Which of 10 crystals of three elements has a minimum direct gap of 2.243 eV, within 0.200 eV? Calculations in VASP with DD-r2SCANH answer this, one candidate after another. Before these calculations, the structures were relaxed with another method. That method was r2SCAN.

The table below lists the mean atomic mass of each candidate. These values are already known.

```
candidate	structure	mean atomic mass (u)
LiScO2	P6_3/mmc	21.0
Mg5ZnO6	P4/mmm	23.6
ZnBeSe2	I-42d	58.1
Ca3V2O8	C2/m	26.9
LiZnP	half-Heusler	34.4
InAuS2	R-3m	94.0
CsCd4P3	P4/mmm	84.4
HfAlAu	half-Heusler	134.1
IrSbS	P2_13	115.3
ZrHf3O8	Cmmm	62.9
```

Among crystals of three elements, a higher mean atomic mass mostly goes with a smaller minimum direct gap. Earlier results show this. We use it to choose the next candidate.

The first crystal tried is HfAlAu. The result is 1.175 eV.

The value lies below the target. So the next candidate should have a lower mean atomic mass. We take IrSbS, whose mean atomic mass is 115.3 u. The result is 2.207 eV.

This crystal meets the target within the tolerance. No further candidates are needed.